A search of crystals that contain ruthenium for a given density of states near the Fermi level

Among 10 crystals that contain ruthenium, one with a density of states near the Fermi level of 0.92 states/eV per atom, within 0.03 states/eV per atom, is sought. Calculations use rSCAN in VASP, one candidate per run. All structures had been relaxed with PBEsol before these calculations. Each candidate's mean atomic mass is known in advance:

```
candidate         structure  mean atomic mass (u)
RuPbO3     cubic perovskite                  71.3
CuRu3                  R-3m                  91.7
IrRuSi4                R-3m                  67.6
Ru2WN3                P-6m2                  71.3
HfNbRuN3               P3m1                  69.1
Al3NiRhRu              P4mm                  57.3
Fe2RuBiO6                R3                  51.8
Ru2Mo             CdI2 type                  99.4
AlRuBi2O6               R-3                  64.2
Sr2FeRuO6            P4/mmm                  42.8
```

In earlier results for crystals that contain ruthenium, the mean atomic mass and the density of states near the Fermi level mostly rise together. A candidate with a higher mean atomic mass is therefore expected to have a higher density of states near the Fermi level.

Starting with AlRuBi2O6, the calculated density of states near the Fermi level is 0.40 states/eV per atom.

The value is too low. CuRu3, whose mean atomic mass is higher at 91.7 u, gives 0.85 states/eV per atom.

A straight line through the last two results puts the target at a mean atomic mass of about 96.0 u. Closest among those left is Ru2Mo (99.4 u), which gives 0.92 states/eV per atom.

Ru2Mo meets the target with 0.92 states/eV per atom, after three runs.